We search for the pressure that brings the lattice parameter c of Ca2TaBiO6 (P2_1/c) to 5.7934 Å ± 0.0060 Å, using PBE in CP2K. Only 0, 4, 8 and 16 GPa can be used as settings for the runs.

At 0 GPa, the first calculation yields 5.8481 Å. The search moves to 4 GPa, because the value is too high and pressure usually shortens the lattice parameters. The result there is 5.8117 Å.

The last step went the right way but not far enough. Going further, to 8 GPa, gives 5.7804 Å. No setting meets the target. Adjacent settings 4 GPa and 8 GPa give results on either side of 5.7934 Å, neither within the tolerance. With 5.7804 Å, 8 GPa is the closer of the two. A linear estimate between them places the target at about 6.3 GPa.